**Adjusting biaxial strain in the (001) plane to reach a target in-plane stress for AlCo (CsCl type)**

Goal: an in-plane stress of -3.78 GPa for AlCo (CsCl type), within 0.40 GPa, by adjusting the biaxial strain in the (001) plane. All runs use PET-OMat-S in UPET 0.3.1. In this workflow I am limited to the settings -1.6, -0.8, +0.8 and +1.6 %.

Starting at +1.6 %, I get 4.19 GPa. At this point the result was too high. It is known that more stretching needs more tensile stress, so the next run used +0.8 % and gave 2.05 GPa. A straight line through the last two runs reaches the target at about -1.38 %. The nearest available setting is -1.6 %, which gives -3.89 GPa. This result is close enough to the target of -3.78 GPa, and I end the search after three runs.